Tuning the volume per atom of TaAgN2 (R-3m) by means of the biaxial strain in the (11-20) plane

The aim here is to find the biaxial strain in the (11-20) plane at which TaAgN2 (R-3m) has a volume per atom of 13.678 Å³, within 0.020 Å³, using r2SCAN calculations in VASP 6.6.1. Only the settings -0.5, 0, +0.5 and +1 % are available for runs in this workflow.

A first calculation at 0 % returns 13.470 Å³. Because stretching a crystal usually gives it more volume and the current value is too low, the workflow selects +0.5 % as the next setting. It returns 13.571 Å³. A straight line through the last two runs reaches the target at about +1.03 %. The nearest available setting is +1 %, which gives 13.674 Å³. This meets the target of 13.678 Å³ within the tolerance, which concludes the search.